Finding the biaxial strain in the (110) plane that gives TiNbN2 (P4/mmm) its target volume per atom

This part of the work searches over biaxial strain in the (110) plane for TiNbN2 (P4/mmm) until its volume per atom matches 10.34 Å³ to within 0.03 Å³, using r2SCAN calculations in GPAW. Only 0, +0.8, +1.6 and +2.4 % are open to us as settings for the runs.

Starting from 0 %, we get 10.15 Å³. Our current value is too low, and stretching a crystal usually gives it more volume. That tells us which side to search, so the next setting was +1.6 %, giving 10.42 Å³. From the last two points, a straight line hits the target at roughly +1.13 %. The closest setting on offer is +0.8 %, with a result of 10.28 Å³. This search finds no suitable setting. The results for +0.8 % and +1.6 %, which are neighbours, enclose 10.34 Å³ without either falling inside the tolerance. +0.8 % gets closest, with 10.28 Å³, and a linear interpolation suggests about +1.14 % would be needed.

All runs from this round are collected below, oldest first.

```
strain (%)  volume per atom (Å³)
0                          10.15
1.6                        10.42
0.8                        10.28
```